The target is a density of 8.128 g/cm³ for LiTa2AgO6 (Cmmm), with a tolerance of 0.010 g/cm³. We vary the pressure and calculate each setting with PBE in VASP. Only the settings 0, 2, 4 and 6 GPa can be computed, and the search is restricted to these values.

Our starting point is 0 GPa, which gives 7.845 g/cm³. The result so far is too low, and pressure raises the density. On that basis the search continues with 2 GPa, which returns 7.945 g/cm³. From the last two runs, a linear estimate gives about 5.7 GPa. At 6 GPa, the nearest available setting, the result is 8.131 g/cm³. That is close enough to the target of 8.128 g/cm³, and the search stops after three runs.